**Phonon-limited hole mobility at 300 K as a selection criterion for crystals of three elements**

Which of 13 crystals of three elements has a phonon-limited hole mobility at 300 K of 233.66 cm²/(V s), within 20.00 cm²/(V s)? The phonon-limited hole mobility at 300 K is calculated for one candidate at a time with PBEsol in Quantum ESPRESSO. For the mobility, the bands were fitted to HSE06 in VASP, and the electron–phonon couplings come from a GGA in Quantum ESPRESSO. The following table gives, for each candidate, the effective hole mass as found in earlier calculations.

| candidate | structure | hole mass (mₑ) |
|---|---|---|
| YScN2 | P3m1 | 0.44 |
| Li2ZrN2 | P-3m1 | 0.50 |
| Ca3SbN | Pm-3m | 0.14 |
| AlBN2 | R3m | 0.85 |
| AlInAs2 | R3m | 0.09 |
| AlBAs2 | R3m | 0.22 |
| B3P2N | Imm2 | 0.28 |
| MgBeSe2 | P3m1 | 0.53 |
| ScAlN2 | R-3m | 0.48 |
| ScGaN2 | R3m | 0.83 |
| AlInP2 | P-4m2 | 0.24 |
| GaAlAs2 | P-4m2 | 0.15 |
| Al2GaN3 | P3m1 | 0.72 |

Among crystals of three elements, a larger effective hole mass has mostly gone with a lower phonon-limited hole mobility at 300 K in earlier results, and the choice is guided by this.

1. Li2ZrN2 is taken first. Its phonon-limited hole mobility at 300 K is 78.34 cm²/(V s).
2. The value lies below the target, so YScN2, whose effective hole mass of 0.44 mₑ is smaller, is calculated next, giving 113.76 cm²/(V s).
3. Drawing a straight line through the two latest results gives an effective hole mass of roughly 0.24 mₑ. AlInP2, with 0.24 mₑ, is nearest among those remaining and returns 183.23 cm²/(V s).
4. The straight line through the two most recent results meets the target at an effective hole mass of about 0.09 mₑ. Nearest of the rest is AlInAs2, at 0.09 mₑ, with a result of 242.35 cm²/(V s).

That result is within the tolerance, and this crystal is therefore the one sought.